I tried to determine the share of As replaced by N at which BAs (zinc blende) reaches a Debye temperature of 760.36 K, allowing a deviation of 40.00 K. All runs were done with PET-OMAD-S+D3(BJ) in UPET. The settings available to me were 0, 25, 50, 75 and 100 %, and no others.

I started at 0 % and got 630.51 K. The starting setting was already at the limit of the range, and the value was too low, so only one direction was left to search. The run with 25 % gave 743.62 K. That is close enough to the target of 760.36 K, and the search ended after two runs.